## Tuning the density of Zr2CN (P4/mmm) by adjusting the strain along [001] under uniaxial stress

Which strain along [001] under uniaxial stress gives Zr2CN (P4/mmm) a density of 7.33 g/cm³, within 0.01 g/cm³? To find out, we ran LDA calculations in the unnamed plane-wave code at several settings. Only the settings -3, -1.5, 0, +1.5 and +3 % were available for the runs.

At 0 %, the starting point, the result is 7.19 g/cm³. With the value too low, the choice of the next setting follows from the fact that stretching a crystal usually lowers its density. Accordingly, -3 % is tried next, and it yields 7.33 g/cm³. The result is close enough to the target of 7.33 g/cm³, and the search stops after two runs.